# The effective electron mass of crystals that contain sodium and a search for a target value

We search 13 crystals that contain sodium for one with an effective electron mass of 0.54 mₑ. A deviation of up to 0.02 mₑ is accepted. Each candidate is calculated in turn with PBEsol in VASP. The following table lists the band gap of the candidates. Each value is taken from earlier calculations.

```
candidate      structure  band gap (eV)
KNaGa2O4             P-1            3.0
Na5Li3O4           P-43m            2.7
Na4InBH8Cl2O8      P-4m2            3.5
Na6SO5                P3            1.4
NaLaZn4P4           P2/m            0.4
Na3Li3Sb2          P-6m2            1.0
NaNbS3               R3c            0.7
NaSrP             P4/nmm            0.3
Na4PdPtC4          P-3m1            0.5
NaBO2              I-42d            6.1
NaAgH2O2            Pma2            1.3
NaBCl4              Cmcm            5.5
RbNa3F4            Pm-3m            4.7
```

Earlier results for crystals that contain sodium show a pattern. Those with a larger band gap mostly have a larger effective electron mass. This guides our choice among them.

NaSrP is the first candidate. It gives an effective electron mass of 0.09 mₑ. Since the result is too low, the next candidate has a larger band gap. It is NaBCl4, whose band gap is 5.5 eV. The calculation gives 0.45 mₑ. The value is too low. We therefore choose a crystal with a larger band gap. That crystal is NaBO2, with 6.1 eV. It gives 0.55 mₑ. This value is close enough to 0.54 mₑ. The search is complete after three runs.